## A crystal with a chosen maximum zone-centre phonon frequency without LO shift among crystals that contain sodium

For 14 crystals that contain sodium I look for a maximum zone-centre phonon frequency without LO shift of 447.45 cm⁻¹, allowing 30.00 cm⁻¹. The maximum zone-centre phonon frequency without LO shift is calculated in MACE 0.3.16 with MACE-MPA-0, one candidate after another. The mean nearest-neighbour distance of each candidate is known from earlier calculations and is listed below.

| candidate | mean nearest-neighbour distance (Å) |
|---|---|
| NaLaHf2O6 (I-42m) | 2.176 |
| Na2TaNbO6 (P4/mmm) | 2.160 |
| Na2SnPbO4 (P-6m2) | 2.188 |
| NaF (rock salt) | 2.370 |
| NaHf2BiO6 (R3) | 2.123 |
| NaLiNi4O6 (P-3m1) | 2.054 |
| Na2LaNdO4 (I-4m2) | 2.423 |
| Cs2NaFeF6 (Fm-3m) | 2.277 |
| NaAgIBr (R3m) | 2.984 |
| Na3SbO4 (P-43n) | 2.085 |
| NaMoS3 (cubic perovskite) | 2.559 |
| NaLaTi2O6 (Imm2) | 2.034 |
| NaLiTa2Se6 (R3) | 2.533 |
| Na3NbH6O7 (R3) | 1.482 |

The choice is guided by a trend seen earlier for crystals that contain sodium. Where the mean nearest-neighbour distance is larger, the maximum zone-centre phonon frequency without LO shift is mostly lower.

A first calculation, for NaLaHf2O6, gives a maximum zone-centre phonon frequency without LO shift of 780.57 cm⁻¹. That is too high, so I turn to a crystal with a larger mean nearest-neighbour distance: NaF, whose mean nearest-neighbour distance is 2.370 Å. It gives 203.79 cm⁻¹. On a straight line through the last two results the target lies at a mean nearest-neighbour distance of about 2.288 Å, so I go to Cs2NaFeF6, which comes nearest among the rest at 2.277 Å. It yields 432.40 cm⁻¹. So this is the crystal the search was meant to find.